# Finding a crystal with a given maximum zone-centre phonon frequency without LO shift among crystals of space group P-4m2

Task: among 11 crystals of space group P-4m2, find one with a maximum zone-centre phonon frequency without LO shift of 348.93 cm⁻¹, within 10.00 cm⁻¹. Each candidate is calculated in turn with SevenNet-0 in SevenNet 0.13.0.

The volume per atom of every candidate is known from earlier calculations. Here they are.

| candidate | volume per atom (Å³) |
|---|---|
| Zn2PCl | 24.9 |
| HfSiSe4 | 22.5 |
| YGaN2 | 15.2 |
| LuTaN2F2 | 11.8 |
| ScTaN2F2 | 11.4 |
| Al2SbAs | 26.5 |
| In6AsP5 | 26.9 |
| ZrNbO4 | 11.4 |
| HfTi3S8 | 18.4 |
| TiSiC2 | 11.7 |
| La2Co3AuSi4 | 16.9 |

Among crystals of space group P-4m2, earlier results link volume per atom and maximum zone-centre phonon frequency without LO shift. A larger volume per atom mostly means a lower maximum zone-centre phonon frequency without LO shift. We pick candidates on that basis.

We begin with LuTaN2F2 and get 605.37 cm⁻¹.

The value is too high. A larger volume per atom should help, so we try HfSiSe4 (22.5 Å³). It gives 283.44 cm⁻¹.

The result is below the target. We pick a crystal with a smaller volume per atom. This is HfTi3S8, at 18.4 Å³. It gives 320.81 cm⁻¹.

From the last two results, a straight line points to a volume per atom near 15.3 Å³. YGaN2 is nearest among the rest, at 15.2 Å³. It gives 510.09 cm⁻¹.

A straight line through the last two results puts the target at a volume per atom of about 17.9 Å³. Of those left, La2Co3AuSi4 comes nearest, with 16.9 Å³. It gives 344.41 cm⁻¹.

La2Co3AuSi4 meets the target with 344.41 cm⁻¹.